Among 11 films that contain copper, one with a work function of 4.59 eV to within 0.02 eV is sought. Each candidate in turn is calculated with PBE in GPAW.

The mean nearest-neighbour distance of every candidate is known from previous calculations and is collected in the following table.

```
candidate        crystal structure                   film  mean nearest-neighbour distance (Å)
Ni2Cu3(001)                   C2/m                  4.0 Å                                 2.44
CdCu2(110)                  I4/mmm                 10.9 Å                                 2.57
Co2Cu(110)                  I4/mmm                  3.6 Å                                 2.38
Cu2Sb(100)                  P4/nmm                  8.1 Å                                 2.56
NiCuRu(110)                   I4mm                  3.7 Å                                 2.41
CuSeS(100)                  Pca2_1                  9.0 Å                                 2.28
Al6Cu2Ru(10-10)              P-3m1                 14.1 Å                                 2.48
YCu(110)                         –  7 Å, Y at the surface                                 2.93
Ti2AlCu(110)                  Pmmm                  9.3 Å                                 2.68
CoCuAs4(110)                   P-1                  8.7 Å                                 2.34
Cu2Ru(001)                  I4/mmm                 11.6 Å                                 2.56
```

Earlier results for films that contain copper show that those with a larger mean nearest-neighbour distance mostly have a smaller work function. This relation guides the choice among the candidates. First, Ti2AlCu(110) is calculated. Its work function comes out as 4.29 eV. The value falls short of the target, so the search moves to a smaller mean nearest-neighbour distance, taking CdCu2(110) (2.57 Å). Its result is 4.48 eV. A straight line through the last two results puts the target at a mean nearest-neighbour distance of about 2.51 Å. Among the crystals left, Al6Cu2Ru(10-10) comes nearest, with 2.48 Å, and it gives 4.44 eV. With Al6Cu2Ru(10-10), the value moved away from the target instead of toward it. Evidently the mean nearest-neighbour distance is not the only factor, and the search goes on. To raise the value, a crystal with a smaller mean nearest-neighbour distance is needed. Ni2Cu3(001), with 2.44 Å, gives 4.58 eV. This crystal meets the target, and the search ends after four runs.